### Matching a target Drude plasma energy within crystals with the bcc structure

Question: which of 11 crystals with the bcc structure has a Drude plasma energy of 6.59 eV, within 0.10 eV? The Drude plasma energy is calculated with PBEsol in the unnamed plane-wave code, one candidate at a time.

Earlier calculations give the volume per atom of each candidate:

| candidate | volume per atom (Å³) |
|---|---|
| Rh | 13.9 |
| Hf | 21.2 |
| Mo | 15.3 |
| Re | 14.7 |
| W | 15.7 |
| V | 13.0 |
| Rb | 86.2 |
| Ti | 16.5 |
| Li | 20.3 |
| Zr | 21.8 |
| Nb | 17.5 |

For crystals with the bcc structure, earlier results suggest that the Drude plasma energy is mostly lower where the volume per atom is larger, so the choice follows the volume per atom. Starting with Nb, the calculated Drude plasma energy is 9.38 eV. The result is too high. Next comes Zr, whose volume per atom is larger (21.8 Å³). It gives 6.65 eV. This crystal fits the target, so the search stops here.